For PbTe (NiAs type), the goal is a density of 8.43 g/cm³ within 0.02 g/cm³, and OFR2 calculations in VASP 6.6.1 are used to find the biaxial strain in the (001) plane that achieves it. Only the settings -4.5, -3, -1.5 and 0 % were available for the calculations, and any answer must be drawn from them.

The search opens with a run at 0 %, which gives 8.15 g/cm³. The value so far was too low. Because stretching a crystal usually lowers its density, the next run used -1.5 %, which gave 8.28 g/cm³.

The straight line through the two latest points crosses the target at about -3.2 %, and the nearest available setting, -3 %, yields 8.43 g/cm³. This lies within the tolerance, so the search ends here.